The question is at what biaxial strain in the (0001) plane the density of GaAlAs2 (P3m1) equals 4.24 g/cm³, give or take 0.01 g/cm³. Each run is a CHGNet 0.3.0 calculation in the chgnet package. The available settings are 0, +1.2, +2.4 and +3.6 %, and no others.

The search begins at +3.6 %, with a result of 4.21 g/cm³.

We are too low at the moment. Since stretching a crystal usually lowers its density, +2.4 % is the sensible next step. It comes out at 4.24 g/cm³. That matches 4.24 g/cm³ within the tolerance, so no more runs are needed.